The aim is the biaxial strain in the (001) plane at which the strain normal to the plane of BaPd2BiSb (Pmm2) comes to 3.059 %, within 0.300 %. The runs use SevenNet-0 in SevenNet. No setting other than -2.4, -1.2, +1.2 and +2.4 % can be run.

At +2.4 %, the first run yields -3.092 %.

The value so far is too low. Since a crystal that is stretched in a plane usually gets thinner across it, the next run uses -1.2 %, which gives 1.566 %.

Drawing a straight line through the last two points puts the target near -2.4 %. At -2.4 %, the nearest available setting, the value is 3.197 %.

That result meets the target of 3.059 % within the tolerance. The search stops after three runs.